The pressure at which AlB5N6 (P3m1) attains a specified band gap

The aim is to find the pressure at which AlB5N6 (P3m1) attains a band gap of 3.766 eV (tolerance 0.006 eV). Calculations with r2SCAN in Quantum ESPRESSO are used to answer this. The geometries were not optimised in these runs but taken from relaxations performed with PBEsol. Results can be obtained at 0, 3, 6 and 9 GPa. Intermediate or additional settings are not available.

A first calculation is made at 0 GPa, with the result 3.847 eV.

An extreme setting was used for the first run, and the resulting value exceeded the target. The remaining settings all lie on one side of it. Of these, 3 GPa came next and gave 3.806 eV.

A linear estimate from the last two results places the target near 5.9 GPa. At 6 GPa, the closest setting available, the value is 3.766 eV.

The target of 3.766 eV is met at 6 GPa, with 3.766 eV. The search took three runs.